The task here is to find the share of N replaced by C at which TaNbVN3 (P-6) has a lattice parameter c of 2.87 Å, allowing 0.01 Å either way. The calculations use PBEsol in Quantum ESPRESSO 7.5. The settings at which I am able to carry out runs are 0, 33.3, 66.7, 83.3 and 100 %.

A run at 100 % comes first, and it yields 2.96 Å. At the extreme setting I started from, the result was too high. With just one direction left open, 66.7 % is next, and it gives 2.87 Å. With this I have reached 2.87 Å within the tolerance, after two runs in all.